The minimum direct gap of ZnSe (zinc blende) depends on the thickness of a film with (110) faces. The aim is a value of 1.647 eV, within 0.040 eV. The runs use LDA+U in VASP 6.6.1. Atomic positions and cells were relaxed beforehand with PBE. Calculations are available only at 4.1, 8.1, 12.2 and 16.2 Å.

A first calculation at 4.1 Å yields 2.442 eV. The first run used an extreme setting. Its value was too high. Only settings on one side remain. The next run uses 8.1 Å. It gives 1.872 eV. The change was in the right direction but too small. So the search moves on to 12.2 Å. The value there is 1.668 eV. The tolerance is met. The search took three runs in total.

The runs described above are listed below in the order in which they were made.

| thickness (Å) | minimum direct gap (eV) |
|---|---|
| 4.1 | 2.442 |
| 8.1 | 1.872 |
| 12.2 | 1.668 |